The aim was to find the biaxial strain in the (0001) plane at which the minimum direct gap of Ge3N4 (P31c) reached 2.28 eV within 0.02 eV. This was determined from LDA calculations in the unnamed plane-wave code. The grid of settings comprised -0.5, 0, +0.5 and +1 % only.

Starting at 0 %, we obtained 2.52 eV. The value was too high. To establish which way to proceed, a second run was carried out at +1 %, with the result 2.28 eV. With this result inside the tolerance, the search ended.